The aim is to find, among 11 crystals of space group Cm, a crystal with a band gap of 1.149 eV, allowing 0.100 eV. Calculations with HSE06@PBE in GPAW are done for one candidate after another. The crystal structures entering these calculations had been relaxed with r2SCAN in a prior step.

For every candidate, the mean atomic mass is known in advance and is given in the following table.

\begin{tabular}{lr}
\hline
candidate & mean atomic mass (u) \\
\hline
CaMg2ZnCd2O6 & 39.57 \\
Ge4SnTe5 & 104.72 \\
AlIn2BP4 & 48.92 \\
Mg3ZnCd2Te6 & 94.06 \\
Al3InN4 & 31.47 \\
AlBN2 & 16.45 \\
AlInS3 & 47.60 \\
Cd4TeSeS2 & 90.04 \\
Si14GeSn & 36.53 \\
BaSrHN & 59.99 \\
Ga5AsP4 & 54.74 \\
\hline
\end{tabular}

For crystals of space group Cm, earlier results indicate that the band gap is mostly smaller where the mean atomic mass is higher. This relation helps in choosing which candidate to try.

1. The first candidate is AlBN2, and its band gap comes out as 3.662 eV.
2. Since the value is too high, we move to a crystal with a higher mean atomic mass, namely Cd4TeSeS2 at 90.04 u. Its result is 1.179 eV.

Since this result falls within the tolerance, this is the crystal that was sought, found after two runs.